Goal of this workflow: a mean nearest-neighbour distance of 2.4620 Å (within 0.0004 Å) for TaS2 (R3m), reached by adjusting the pressure. Each run is an r2SCAN+D3(BJ) calculation in VASP. The set of settings that can be run is fixed to 0, 0.5, 1 and 2 GPa.

To begin, we calculate at 0 GPa. The result is 2.4664 Å. So far the value is too high, and pressure usually brings the atoms closer together. That points to 1 GPa as the next setting, and it gives 2.4621 Å. This meets the target within the tolerance. The search took two runs in total.